We seek a crystal with an effective hole mass of 0.29 mₑ, within 0.01 mₑ, among 11 crystals of space group Cm that contain sulfur. Each candidate is calculated in turn with LDA, using CP2K 2026.2.

The starting point is the minimum direct gap of each candidate, taken from earlier calculations. The table lists them.

```
candidate      minimum direct gap (eV)
AlGaIn4Se3S3                     1.390
Cd3SeS2                          0.679
Zn2SeS                           1.566
Zn4Te3S                          0.600
Al4Se3S                          1.419
Ga4Se3S                          0.909
Mg2SeS                           2.567
In4Se3S                          0.329
AlGa2In3Se3S3                    0.628
Zn3Cd3SeS5                       1.116
Sn4SeS7                          1.021
```

For crystals of space group Cm that contain sulfur, those with a larger minimum direct gap have mostly shown a larger effective hole mass in earlier results. The choice of the next candidate follows this pattern.

The calculation begins with AlGa2In3Se3S3 and yields 0.24 mₑ.

Since the result is too low, a candidate with a larger minimum direct gap is chosen. Ga4Se3S has a minimum direct gap of 0.909 eV and gives 0.24 mₑ.

The target lies above this value. The next crystal should have a larger minimum direct gap, and Zn3Cd3SeS5, at 1.116 eV, is chosen. Its result is 0.30 mₑ.

With this result the sought crystal is found. The search is complete.